To find the pressure that gives PtRu9 (P-6m2) a mean nearest-neighbour distance of 2.6449 Å (within 0.0010 Å), I ran tblite with GFN1-xTB at several settings. We can only run it at 0, 2.5, 5 and 10 GPa.

I began with a run at 0 GPa. It came out at 2.6606 Å.

We are too high at this point. It is known that pressure usually brings the atoms closer together. That points to 5 GPa, which gives 2.6451 Å.

This lies within the tolerance of the target. The search took two runs.